## Screening of films with (010) faces for electron affinity

The search seeks, among 16 films with (010) faces, one with an electron affinity of 3.46 eV to within 0.08 eV, calculating each candidate in turn with HSE06@PBE in GPAW. All structures are those obtained by prior relaxation with r2SCAN. The table lists the band gap of each candidate as obtained in earlier calculations.

| candidate | crystal structure | film | band gap (eV) |
|---|---|---|---|
| ZnCdSe2(010) | Pmc2_1 | 21.6 Å | 1.9 |
| Cd2HgTe2S(010) | Imm2 | 8.9 Å | 1.4 |
| Al2Ga2AsP3(010) | Cm | 3.9 Å | 2.8 |
| ZnCdHgTe3(010) | Imm2 | 4.5 Å | 2.3 |
| AlIn2As2P(010) | Imm2 | 18.7 Å | 1.5 |
| Al2GaAs2P(010) | Imm2 | 5.9 Å | 1.2 |
| AlBN2(010) | Cm | 5.3 Å | 3.2 |
| TaNbO5(010) | P2_1/m | 3.8 Å | 4.7 |
| AlGa2InP4(010) | Cm | 9.8 Å | 2.3 |
| AlGa3As2P2(010) | Cm | 9.8 Å | 1.5 |
| InAlN2(010) | Pna2_1 | 10.0 Å | 2.4 |
| AlGa2As3(010) | Cmc2_1 | 3.5 Å | 2.8 |
| Na3PN2O6(010) | Imm2 | 15.7 Å | 4.2 |
| AlGa2As2P(010) | Imm2 | 7.9 Å | 1.8 |
| Zn3SeS2(010) | Imm2 | 11.6 Å | 3.0 |
| BaSnS2(010) | P2_1/c | 18.7 Å | 2.5 |

For films with (010) faces, earlier results indicate that the electron affinity mostly falls as the band gap rises: a larger band gap usually means a smaller electron affinity. This informs the selection.

The first calculation, of InAlN2(010), yields 3.97 eV. To lower the result, Zn3SeS2(010), with a larger band gap of 3.0 eV, is calculated next: 3.47 eV. The search ends with Zn3SeS2(010), whose value of 3.47 eV meets the target.